## Biaxial strain in the (11-20) plane as a route to a target mean nearest-neighbour distance in Zn2TeSe (P3m1)

Which biaxial strain in the (11-20) plane gives Zn2TeSe (P3m1) a mean nearest-neighbour distance of 2.5409 Å, within 0.0020 Å, is determined here by calculations with PBE in VASP. Runs could be performed at -0.75, 0, +0.75 and +1.5 % and at no other settings.

Starting at 0 %, the value obtained is 2.5364 Å.

The value so far was too low. Since stretching a crystal usually moves its atoms apart, the next run moved to +0.75 %, which gave 2.5441 Å.

Between 0 % and +0.75 %, which are neighbours among the available settings, the target of 2.5409 Å is crossed, yet both results miss the tolerance. Of these, +0.75 % comes closest at 2.5441 Å. Linear interpolation places the target near +0.44 %.